Finding the biaxial strain in the (10-10) plane that gives GaBSbP (P3m1) the desired in-plane stress

The search described below seeks the biaxial strain in the (10-10) plane at which GaBSbP (P3m1) has an in-plane stress of 2.03 GPa, within 0.40 GPa, with every run done with LDA in Quantum ESPRESSO. Runs are available at -1.6, -0.8, +0.8 and +1.6 % and at no other settings, which means the setting in question can only be one of these.

A first calculation at -0.8 % yields -1.87 GPa.

It is known that more stretching needs more tensile stress. With the current value too low, this pointed the search toward +0.8 %, and the run there gave 1.79 GPa.

This lies within the tolerance, so the search ends here after two runs.